# Identification of a crystal with the required density of states near the Fermi level among crystals of space group Pmm2 that contain platinum

The density of states near the Fermi level is calculated with PBEsol in VASP for one candidate at a time, until one of 12 crystals of space group Pmm2 that contain platinum gives 0.86 states/eV per atom within 0.03 states/eV per atom.

The volume per atom of each candidate is known from earlier calculations and is listed below.

\begin{tabular}{lr}
\hline
candidate & volume per atom (Å³) \\
\hline
CoCu2Pt2Rh & 13.0 \\
CoNi2Pt & 11.8 \\
Al2Cd3Pt3 & 16.4 \\
Cu5AgPtRu & 12.8 \\
Ga2Cd3Pt3 & 16.8 \\
Fe2Ni3Pd2Pt & 12.4 \\
Mn2CoNi4Pt & 11.3 \\
TaPtIrW & 15.3 \\
Zn3Pt3As2 & 15.3 \\
In2Cd3Pt3 & 18.0 \\
Fe2CoCu3Pt2 & 12.3 \\
Mn2FePd4Pt & 14.1 \\
\hline
\end{tabular}

For crystals of space group Pmm2 that contain platinum, earlier calculations indicate that the density of states near the Fermi level is mostly lower where the volume per atom is larger. Candidates are selected with this in mind. The first candidate is TaPtIrW, with a density of states near the Fermi level of 0.66 states/eV per atom. The result is too low. Mn2FePd4Pt, whose volume per atom is smaller at 14.1 Å³, follows and gives 0.85 states/eV per atom. This matches 0.86 states/eV per atom within the tolerance, so the search is concluded with this crystal.